We sought the strain along [001] under uniaxial stress at which the effective hole mass of BeBrCl (Pbam) reached 2.359 mₑ to within 0.010 mₑ, using PBE+D3(BJ) calculations in VASP. Only the settings -3, -2, -1 and 0 % were accessible to the calculations.

We started at 0 %, which gave 2.071 mₑ. With the first run at one end of the range and its value too low, the remaining settings all lay on one side. We ran -2 % next and obtained 2.261 mₑ.

From a straight line through the last two points, the target lay at about -3.0 %. The run at -3 %, the nearest setting, gave 2.366 mₑ. It was within the tolerance, so the search stopped there.

The table below lists all runs described above, in the order in which they were made.

<table>
<tr><th>strain (%)</th><th>hole mass (mₑ)</th></tr>
<tr><td>0</td><td>2.071</td></tr>
<tr><td>-2</td><td>2.261</td></tr>
<tr><td>-3</td><td>2.366</td></tr>
</table>